My goal was a Poisson's ratio of 0.2953 for CdO (rock salt), within 0.0080, by adjusting the share of Cd replaced by Mg. I did the calculations in VASP at the r2SCAN level. The settings available to me are 0, 25, 50, 75 and 100 %, and nothing in between.

I began with 75 %, which gave 0.2505. This was too low. To see which way the value moves, I ran 50 % as well and got 0.2913. This is close enough to 0.2953, and the search ended with that run.